# Pressure required for a target maximum atomic spin moment of Ti3Co2Cu2 (I4/mmm)

The pressure is sought at which Ti3Co2Cu2 (I4/mmm) has a maximum atomic spin moment of 0.46 μB within 0.01 μB. Each run is a PBEsol calculation in FLEUR MaX-R8.1. Calculations are available only at 0, 3, 6 and 9 GPa.

A first run at 0 GPa yields 0.53 μB. Since the first run, at an extreme setting, came out too high, only the settings on one side remain. Setting 3 GPa follows and gives 0.46 μB. This meets the target within the tolerance, and no further runs are needed.